At which strain along [001] under uniaxial stress does the band gap of NaBF4 (Cmcm) come to 7.933 eV, give or take 0.006 eV? We answer this with PBEsol runs in VASP. The available settings are limited to -1.2, 0, +1.2 and +2.4 %, and the answer must be sought among these.

Run 1 at 0 % gives 7.974 eV.

Above target. A second run at +1.2 % should show the direction. It gives 7.934 eV.

This falls within the tolerance of the target, and the search ends after two runs.